# Tuning the minimum direct gap of Si5Ge6Sn (C2) by strain along [010] under uniaxial stress

Target: minimum direct gap of Si5Ge6Sn (C2) equal to 0.449 eV, tolerance 0.007 eV. Variable: strain along [010] under uniaxial stress. Method: PBE. Program: CP2K. Runs are available only at the following settings: 0, +1, +2 and +3 %.

The first run is made at 0 % and gives 0.596 eV.

The initial run, at the outermost available setting, gave a value that is too high. One side of the range is left. +1 % is tried next and yields 0.547 eV.

Assuming a linear dependence between the last two runs gives +3.0 %. The closest setting available, +3 %, yields 0.451 eV.

The result agrees with the target of 0.449 eV within the tolerance. The search is complete after three runs.